The task is to find a crystal with an elastic constant C12 of 295.78 GPa, within 8.00 GPa. There are 12 crystals of the CsCl type to choose from. We calculate them one by one with PBEsol in Quantum ESPRESSO. For each candidate, earlier calculations provide the formation energy. The following table collects them.

```
candidate  formation energy (eV/atom)
LiMg                            -0.07
HfCu                            -0.10
CsI                             -1.71
OsSi                            -0.41
NiSn                            -0.03
CdAg                            -0.08
YHg                             -0.61
HfOs                            -0.67
GaCo                            -0.31
CoMo                             0.31
FePd                             0.09
LiAu                            -0.50
```

Among crystals of the CsCl type, a higher formation energy mostly goes with a higher elastic constant C12. Earlier results show this. It guides our choice. We begin with HfCu and obtain 139.57 GPa. The result is too low. A crystal with a higher formation energy should help. We choose CoMo, at 0.31 eV/atom, and get 297.76 GPa. This is the crystal we want. It took two runs to find it.